The share of Cu replaced by Zn at which the formation energy of CaCu5 (P6/mmm) reaches -0.177 eV/atom, within 0.010 eV/atom, was determined from PBEsol calculations performed with VASP. The search is limited to the values 0, 20, 60, 80 and 100 %, at which calculations can be performed.

A value of -0.103 eV/atom resulted from the initial run at 0 %. The first run sat at the edge of the available settings and exceeded the target. The search therefore moved inward to 60 %, where the result was -0.209 eV/atom.

The runs at 0 % and 60 % lie on either side of the target. An intermediate setting, 20 %, was therefore used, and -0.140 eV/atom was obtained. The search ends without a suitable setting. The target of -0.177 eV/atom lies between the results for the neighbouring settings 20 % and 60 %, but neither of them is within the tolerance. The closest result, -0.209 eV/atom, is obtained with 60 %. Linear interpolation between the two results places the target at approximately 41 %.